At which biaxial strain in the (0001) plane does the in-plane stress of GaInAsP (R3m) reach -1.3 GPa, within 0.3 GPa? I answer this with PET-OMat-S calculations in UPET. Runs are available at -2, -1, +1 and +2 % and at no other setting.

Starting at +2 %, I obtain 2.5 GPa. The value so far is too high. Since more stretching needs more tensile stress, I know which side to search on, and I try -1 % next. It gives -1.4 GPa. This is within the tolerance of the target, so I stop here after two runs. If I interpolate between the runs, I expect exactly -1.3 GPa at about -0.92 %.